Here the question is which of 10 crystals that contain tungsten reaches a volume per atom of 22.1 Å³, within 0.2 Å³. We answer it by calculating one candidate after another with r2SCAN+D3(BJ) in the unnamed code.

The following table gives the known mean atomic mass of all candidates.

```
candidate    structure  mean atomic mass (u)
WO2                R3m                 71.95
NbWTe2S2         P-6m2                 99.34
Cu2WS4           P-42m                 62.74
WMo3Se8          P-6m2                 91.95
W3MoTe4S4           Pm                107.18
ReW2MoS8            Pm                 75.53
WMoTe2Se2         P3m1                115.49
W4Te3Se5            Pm                126.08
NbW3Se8           Pmm2                106.35
Hf2ReWSe3S5         Pm                 93.69
```

The choice follows a trend from earlier results for crystals that contain tungsten: those with a higher mean atomic mass mostly have a larger volume per atom.

The search starts with ReW2MoS8, whose volume per atom comes out at 17.9 Å³. That is too low, so the next candidate has a higher mean atomic mass: NbWTe2S2, at 99.34 u. It gives 22.1 Å³. With 22.1 Å³, NbWTe2S2 meets the target after two runs.